Calculations with PBEsol in the unnamed plane-wave code are used to search 9 films that contain yttrium for one with a density of states near the Fermi level of 0.76 states/eV per atom, within 0.02 states/eV per atom. Only one candidate is calculated at a time. The table below lists the mean nearest-neighbour distance of the candidates, taken from earlier calculations.

| candidate | crystal structure | film | mean nearest-neighbour distance (Å) |
|---|---|---|---|
| LaYFe2Si2(100) | – | 8 Å, Y at the surface | 2.3963 |
| YNi2B2C(100) | I4/mmm | 7.0 Å | 1.8221 |
| Y5Sc10Au3Te12(001) | – | 9 Å, Sc at the surface | 2.8360 |
| YRu2P2(100) | I4/mmm | 4.0 Å | 2.3894 |
| YTa(001) | – | 10 Å, Ta at the surface | 3.0849 |
| Th8Y2Al5(101) | – | 11 Å, Y at the surface | 3.0159 |
| AcLaY2(111) | – | 9 Å, Y at the surface | 3.5465 |
| YNi(001) | Pnma | 10.8 Å | 2.5859 |
| YNiCuSi2(100) | – | 8 Å, Ni at the surface | 2.4069 |

Earlier results for films that contain yttrium show that those with a larger mean nearest-neighbour distance mostly have a higher density of states near the Fermi level. This is used to guide the choice of the next candidate. A first calculation is made for LaYFe2Si2(100), giving 0.83 states/eV per atom. The value lies above the target. A candidate with a smaller mean nearest-neighbour distance is therefore needed, and YRu2P2(100), with 2.3894 Å, is calculated, giving 0.75 states/eV per atom. Since the target of 0.76 states/eV per atom is met within the tolerance, this crystal is taken as the answer.